The aim was to find which of 16 crystals that contain tantalum has a formation energy of −0.16 eV/atom, within 0.03 eV/atom. Candidates were calculated one after another using r2SCAN-L in VASP. Previous calculations give the volume per atom of all candidates. They are summarised in the table that follows.

| candidate | structure | volume per atom (Å³) |
|---|---|---|
| ZrTa2SiC4 | P3m1 | 13.7 |
| TaC | rock salt | 11.2 |
| TaMoN | P4/nmm | 12.5 |
| TaWMo4 | Cmmm | 16.2 |
| Ta3Rh | Pm-3n | 17.2 |
| Ta3Pd | Pm-3n | 17.4 |
| Zr3TaC4 | Pm-3m | 12.5 |
| Ti3TaC4 | Pm-3m | 10.4 |
| TaAlN | P4/nmm | 13.2 |
| TiTa2Si2 | P4/mbm | 15.4 |
| Ta2WMo3 | P4/mmm | 16.5 |
| Ta2AlW | P4_2/mmc | 16.7 |
| Ta2W3C5 | P-6m2 | 10.9 |
| TiTa2Mo3 | P4/mmm | 16.5 |
| Ta2NbMo3 | P4/mmm | 16.8 |
| TaNbCN | Pmm2 | 11.2 |

The search is guided by a trend seen in earlier results for crystals that contain tantalum. In these, a larger volume per atom is mostly accompanied by a higher formation energy. The first candidate was TaAlN, with a formation energy of −0.65 eV/atom. The last result fell short of the target. We therefore moved to a larger volume per atom and calculated Ta2NbMo3 (16.8 Å³), obtaining −0.17 eV/atom. It is therefore the crystal that was looked for. The search required two runs.